The strain normal to the plane of MgZr2O5 (Cmcm) as a function of biaxial strain in the (001) plane

The question considered here is the biaxial strain in the (001) plane at which MgZr2O5 (Cmcm) attains a strain normal to the plane of 0.696 %, with a tolerance of 0.090 %. Calculations with rigid-ion Morse, carried out in LAMMPS, are used to answer it. Calculations are available only at -1.5, -0.75, +0.75 and +1.5 %.

Initially, a run is made at +0.75 %. It returns -0.382 %. Because a crystal that is stretched in a plane usually gets thinner across it, a value that is too low points to -1.5 % as the next setting. This run gives 0.880 %.

As the target falls between the values obtained at -1.5 % and +0.75 %, an intermediate run is made at -0.75 %. The result is 0.420 %. No available setting meets the target. The results for the adjacent settings -1.5 % and -0.75 % bracket 0.696 %, yet both fall outside the tolerance. The nearest result is that of -1.5 %, namely 0.880 %, and a straight line between the two results reaches the target at roughly -1.20 %.